Which of these 8 crystals of space group R-3c has a density of states near the Fermi level of 0.795 states/eV per atom, within 0.030 states/eV per atom? Each candidate is calculated in turn, with PBE in GPAW 26.7.0. Below is the volume per atom for each candidate, taken from earlier calculations.

| candidate | volume per atom (Å³) |
|---|---|
| TlFeO3 | 11.39 |
| Fe2O3 | 8.89 |
| KNaBr3 | 33.35 |
| KLiBr3 | 28.98 |
| FeCO3 | 9.93 |
| Ag2I3 | 33.08 |
| YTiO3 | 11.76 |
| ZnWO3 | 10.91 |

In crystals of space group R-3c, the density of states near the Fermi level is mostly higher where the volume per atom is larger. Earlier results show this, and we use it to choose.

Start with FeCO3. Result: 0.883 states/eV per atom. Too high. Next comes a crystal with a smaller volume per atom, Fe2O3 (8.89 Å³). Result: 0.804 states/eV per atom. That is close enough to 0.795 states/eV per atom. This crystal is the answer.